# Determination of the biaxial strain in the (001) plane that gives BaTiO3 (Amm2) a specified volume per atom

The task is to determine the biaxial strain in the (001) plane at which the volume per atom of BaTiO3 (Amm2) reaches 13.64 Å³, within 0.02 Å³. This is addressed by calculations with PBE in VASP. Calculations are available only at the following settings: -1, -0.5, 0, +0.5 and +1 %.

At -0.5 %, the initial run gives 13.45 Å³. The value so far is too low. Since stretching a crystal usually gives it more volume, the next run uses 0 %, which gives 13.55 Å³. From a straight line through the previous two points, the target should be reached at roughly +0.45 %. The next run, at +0.5 %, gives 13.65 Å³. This meets the tolerance, and the search is complete after three runs.